The task is to find the shear strain between [110] and [001] that puts the maximum zone-centre phonon frequency without LO shift of BN (zinc blende) at 1055 cm⁻¹, with a tolerance of 2 cm⁻¹. We calculate with r2SCAN, using the unnamed plane-wave code. The available settings are 0, +0.75, +1.5 and +2.25 %. There are no runs at any other setting.

Starting point: 0 %, which gives 1043 cm⁻¹.

Too low at an extreme setting means the search can only move one way. The next run uses +0.75 % and returns 1055 cm⁻¹. That is close enough to 1055 cm⁻¹, within the tolerance, so the search ends after two runs.